# Determination of the share of Ca replaced by Li that yields a prescribed density of states near the Fermi level in Ca (fcc)

The aim is a density of states near the Fermi level of 1.018 states/eV per atom for Ca (fcc), with a tolerance of 0.030 states/eV per atom. The required share of Ca replaced by Li is located by a series of r2SCAN calculations in GPAW. The calculations were carried out on structures that had already been relaxed with PBEsol. The settings considered here are restricted to 0, 25, 50, 75 and 100 %.

At 75 %, a value of 0.675 states/eV per atom is obtained.

Since the value is too low and the direction of change is not yet known, a second calculation is carried out at 50 %, yielding 0.852 states/eV per atom.

From a straight line through the two most recent results, the target is expected at about 27 %. The run is made at 25 %, the nearest available setting, and gives 0.941 states/eV per atom.

A linear estimate from the last two runs places the target near 3 %. The closest setting available is 0 %, and it yields 1.038 states/eV per atom.

With this value, the target of 1.018 states/eV per atom is met within the tolerance, so the search was ended after four runs.

For reference, the runs discussed above are collected in the table below in the sequence in which they were carried out.

| share replaced (%) | DOS within 0.4 eV of the Fermi level (states/eV per atom) |
|---|---|
| 75 | 0.675 |
| 50 | 0.852 |
| 25 | 0.941 |
| 0 | 1.038 |